In this example we had 12 crystals of space group P6_3/mmc and wanted to find one with an elastic constant C44 of 42.1 GPa, within 1.0 GPa. We calculated the elastic constant C44 with SevenNet-0 in SevenNet, one candidate at a time.

Before starting, we collected the volume per atom of every candidate from earlier calculations, as shown in the following table.

| candidate | volume per atom (Å³) |
|---|---|
| ScTlS2 | 23.446 |
| Pd2Si | 14.417 |
| GaInS3 | 21.875 |
| Zn3Al | 15.680 |
| LiTaO2 | 9.758 |
| Ag2AuSn3 | 23.797 |
| AlInTe3 | 32.417 |
| Zr2InC | 18.580 |
| Zr2SeC | 16.702 |
| Sr2Ge | 32.727 |
| AlInSe3 | 24.995 |
| AlInS3 | 21.239 |

We used a trend seen in earlier results for crystals of space group P6_3/mmc: those with a larger volume per atom mostly had a lower elastic constant C44. This guided which candidate we picked.

1. Our first calculation was for AlInTe3, which gave 8.6 GPa.
2. Too low. We moved to a crystal with a smaller volume per atom and chose Zr2InC, at 18.580 Å³. Its result was 41.4 GPa.

The value lay within the tolerance, so this crystal was the one, and the search was complete after two runs.